# Selection of a crystal by density from crystals of space group P6_3/mmc

The aim was to find which of 16 crystals of space group P6_3/mmc had a density of 3.66 g/cm³, within 0.40 g/cm³. The density was calculated with PBEsol in the unnamed code, one candidate at a time. The table below gave the known mean atomic mass of each candidate.

| candidate | mean atomic mass (u) |
|---|---|
| Ru2AlC | 60.28 |
| Ti4AlN3 | 32.56 |
| Lu2Tl | 184.77 |
| P | 30.97 |
| Re3Pd | 166.26 |
| BaF2 | 58.44 |
| YOs2 | 156.46 |
| Zr2InN | 77.82 |
| Ti3SiC2 | 32.62 |
| V | 50.94 |
| GaSe | 74.35 |
| Ti2GaC | 44.37 |
| YAl3 | 42.46 |
| Zr2O | 66.15 |
| Cu3Si | 54.68 |
| Ge | 72.63 |

In earlier results for crystals of space group P6_3/mmc, those with a higher mean atomic mass had mostly shown a higher density. The candidates were selected on this basis.

1. The first candidate, Ti4AlN3, gave a density of 4.89 g/cm³.
2. The value lay above the target. P, with a lower mean atomic mass of 30.97 u, was calculated next and gave 3.53 g/cm³.

This crystal was the one sought, and no further candidates were examined.